Which biaxial strain in the (11-20) plane gives GeSiC2 (R3m) the wanted density

The goal is the biaxial strain in the (11-20) plane that brings the density of GeSiC2 (R3m) to 4.61 g/cm³, with a tolerance of 0.02 g/cm³. The runs use PBEsol in Quantum ESPRESSO. Our setup supports runs at -3.6, -2.4, -1.2 and 0 % only.

At 0 %, the first calculation yields 4.49 g/cm³.

The value so far is too low. Since stretching a crystal usually lowers its density, the search moves to -2.4 %, which gives 4.67 g/cm³.

A straight line through the two latest results meets the target near -1.6 %, so the next run uses -1.2 % and returns 4.58 g/cm³.

The search ends without a match. -2.4 % and -1.2 % are adjacent settings whose results enclose the target of 4.61 g/cm³, but neither lies within the tolerance. The best result comes from -1.2 %, which gives 4.58 g/cm³. Interpolating linearly, the target corresponds to about -1.6 %.

All runs described above appear in the table below, in the order in which they ran.

```
strain (%)  density (g/cm³)
0                      4.49
-2.4                   4.67
-1.2                   4.58
```